## Finding the biaxial strain in the (100) plane that gives Ga3InN4 (Cm) the wanted mean nearest-neighbour distance

We want to find the biaxial strain in the (100) plane that brings the mean nearest-neighbour distance of Ga3InN4 (Cm) to 1.971 Å, within 0.002 Å. The mean nearest-neighbour distance is calculated with PBE, using CP2K. Calculations can be run only at the following settings: -3, -1.5, 0, +1.5 and +3 %.

The search begins at -1.5 %. The result is 1.985 Å.
With the result too high, the choice of the next setting follows from the fact that stretching a crystal usually moves its atoms apart. Running -3 % gives 1.970 Å.
The run at -3 %, with 1.970 Å, meets the target of 1.971 Å. This took two runs in total.